Crystals that contain bromine with a given density

Which of 16 crystals that contain bromine has a density of 4.689 g/cm³, within 0.100 g/cm³? The density is calculated for one candidate at a time with r2SCAN+rVV10 in VASP.

The candidates, with their known mean atomic mass:

```
candidate	mean atomic mass (u)
Mg2SbBr (R3m)	62.6
KNa3Br4 (Pm-3m)	53.5
SrSnBr2O2 (P4mm)	66.4
Rb2SnBr6 (Fm-3m)	85.5
Mg2AsBr (R3m)	50.9
MoAsBr (R3m)	83.6
VMoP2Br2 (P-6m2)	61.4
BaSnBr2O2 (P4mm)	74.6
KBr (rock salt)	59.5
SrSnBr4 (P4/nmm)	87.7
CdBr2 (R-3m)	90.7
CsCaBr3 (cubic perovskite)	82.5
PbBr2 (CdI2 type)	122.3
HfBrN (R-3m)	90.8
AgBr (rock salt)	93.9
Ca2SnPBr3 (P4/mmm)	67.1
```

Among crystals that contain bromine, a higher mean atomic mass has mostly gone with a higher density in earlier results. The choice of candidates follows this rule.

For Rb2SnBr6, the first candidate, the density comes out as 4.301 g/cm³. Since the value is too low, CdBr2 follows, with its higher mean atomic mass of 90.7 u. The result is 5.229 g/cm³. A straight line through the last two results puts the target at a mean atomic mass of about 87.7 u. Of those left, SrSnBr4 comes nearest (87.7 u) and gives 4.668 g/cm³. This meets the target of 4.689 g/cm³ within the tolerance, so the crystal is the one looked for.